The question here is which of 10 crystals of space group C2/m has a maximum zone-centre phonon frequency without LO shift of 916.3 cm⁻¹, to within 20.0 cm⁻¹. We calculate the maximum zone-centre phonon frequency without LO shift for one candidate at a time with PET-OMat-S in UPET 0.3.1.

The following table lists the candidates together with their mean atomic mass, known beforehand.

```json
[
  {"candidate": "Li2AlGaO4", "mean atomic mass (u)": 22},
  {"candidate": "Ni3Ag2Sn2", "mean atomic mass (u)": 90},
  {"candidate": "Al8Sn3C3", "mean atomic mass (u)": 43},
  {"candidate": "Ga2Ru3Sb2", "mean atomic mass (u)": 98},
  {"candidate": "ZrVCr4C4", "mean atomic mass (u)": 40},
  {"candidate": "Sc3In2N5", "mean atomic mass (u)": 43},
  {"candidate": "MnCrB8", "mean atomic mass (u)": 19},
  {"candidate": "Hf6TaSi7", "mean atomic mass (u)": 103},
  {"candidate": "AuPd3Sn4", "mean atomic mass (u)": 124},
  {"candidate": "Co4NiSi10", "mean atomic mass (u)": 38}
]
```

The choice is guided by earlier results for crystals of space group C2/m, in which candidates with a higher mean atomic mass mostly have a lower maximum zone-centre phonon frequency without LO shift. Starting with ZrVCr4C4, the result is 698.4 cm⁻¹. Since the value is too low, a crystal with a lower mean atomic mass comes next. That is MnCrB8, at 19 u, and it yields 925.1 cm⁻¹. This is the crystal in question, found after two runs.